The aim is to find, among 14 crystals of two elements, one with a maximum zone-centre phonon frequency without LO shift of 711.3 cm⁻¹, within 20.0 cm⁻¹. Candidates are calculated one after the other with r2SCAN in the unnamed plane-wave code.

Earlier calculations give the mean nearest-neighbour distance of each candidate:

```
candidate	structure	mean nearest-neighbour distance (Å)
Sc2S3	C2/m	2.5123
ZrO2	Pbca	2.0572
GaIn3	Cmmm	3.0614
TaO2	P4_2/mnm	2.0017
Cd2Si	antifluorite	2.7806
Si3N4	I-43d	1.7436
RhPb	NiAs type	2.7515
V3Co	Pm-3n	2.3759
Ag2F	CdI2 type	2.4646
InN	R3m	2.1633
VW3	Cmmm	2.6626
Al7Cd	P4/mmm	2.8337
PbF2	Pnma	2.4239
CaSi	Cmcm	2.7641
```

The choice of the next candidate follows a trend from earlier results for crystals of two elements: where the mean nearest-neighbour distance is larger, the maximum zone-centre phonon frequency without LO shift is mostly lower.

1. The first candidate is CaSi. Its maximum zone-centre phonon frequency without LO shift comes out as 379.6 cm⁻¹.
2. Below target, so the next candidate is InN, with a smaller mean nearest-neighbour distance of 2.1633 Å. It gives 588.7 cm⁻¹.
3. Fitting a straight line to the last two points places the target near a mean nearest-neighbour distance of 1.8110 Å. Si3N4, with 1.7436 Å, is nearest among those left and yields 943.2 cm⁻¹.
4. Linear estimate from the last two results: a mean nearest-neighbour distance of about 2.0182 Å. The closest remaining candidate is TaO2, at 2.0017 Å. Result: 706.4 cm⁻¹.

With this result inside the tolerance, the crystal is identified and the search is complete after four runs.